Which of 9 crystals of three elements has a band gap of 4.184 eV, within 0.200 eV? I calculate the band gap with LAK in VASP, one candidate at a time. I took crystal structures that had already been relaxed with PBE. Below is the mean atomic mass of all candidates, known before the search.

```
candidate	structure	mean atomic mass (u)
TiGe3O8	C2/m	33
K4ZnP2	R-3m	41
NbVO5	Pmn2_1	32
GaAl3N4	P3m1	26
GaTlAu	Imma	157
La3LuO6	Cm	69
GeSb2Te4	I-4m2	118
TaNb2C3	P-3m1	67
HfTa3N4	P4/mmm	97
```

I choose the candidates using a trend from earlier results: among crystals of three elements, the band gap is mostly smaller where the mean atomic mass is higher. I begin the search with K4ZnP2 and obtain 1.370 eV. This is too low, so I take a crystal with a lower mean atomic mass next: GaAl3N4, whose mean atomic mass is 26 u. It gives 4.133 eV. It matches the target of 4.184 eV within the tolerance, so this is the crystal I was looking for.